Calculations with r2SCAN, run in VASP 6.6.1, were set up to find the biaxial strain in the (100) plane at which the density of Zr5HfC6 (C2/m) reached 7.40 g/cm³, give or take 0.02 g/cm³. Only a fixed set of settings was available for the simulations: 0, +0.75, +1.5 and +2.25 %.

Starting at 0 %, the calculation returned 7.54 g/cm³. With the current value too high, the search drew on a basic fact: stretching a crystal usually lowers its density. Following it, the next run was made at +0.75 % and gave 7.45 g/cm³. A straight line through the last two runs reached the target at about +1.17 %. The nearest available setting was +1.5 %, which gave 7.37 g/cm³. The target of 7.40 g/cm³ lay between the results for +0.75 % and +1.5 %, two neighbouring settings, but neither came within the tolerance. The closer of the two was +1.5 %, at 7.37 g/cm³. A straight line between the two results reached the target at about +1.22 %.